### Search among crystals of two elements for a wanted volume per atom

Calculations with BLYP+D3(BJ) in VASP 6.6.1 were run one candidate at a time to find which of 13 crystals of two elements had a volume per atom of 8.9 Å³, within 0.7 Å³. The following table lists the mean atomic mass, already known for each candidate.

| candidate | structure | mean atomic mass (u) |
|---|---|---|
| AlHg | zinc blende | 113.8 |
| SiO2 | P4_12_12 | 20.0 |
| HfH3 | I4/mmm | 45.4 |
| NiO | rock salt | 37.3 |
| AlSn | WC type | 72.8 |
| WSi2 | I4/mmm | 80.0 |
| SrO | rock salt | 51.8 |
| BN | P6_3/mmc | 12.4 |
| YN | zinc blende | 51.5 |
| PbF2 | fluorite | 81.7 |
| PbS | R3m | 119.6 |
| NbAs | I4_1md | 83.9 |
| MoS2 | P6_3/mmc | 53.4 |

For crystals of two elements, earlier results had shown that the mean atomic mass and the volume per atom mostly rose together, with a higher mean atomic mass giving a larger volume per atom. We relied on this when choosing.

MoS2 was taken first, and its volume per atom came out at 17.3 Å³. Because the last result was too high, BN, with a lower mean atomic mass of 12.4 u, was calculated next and gave 8.7 Å³. This crystal met the requirement, and no further candidates were checked.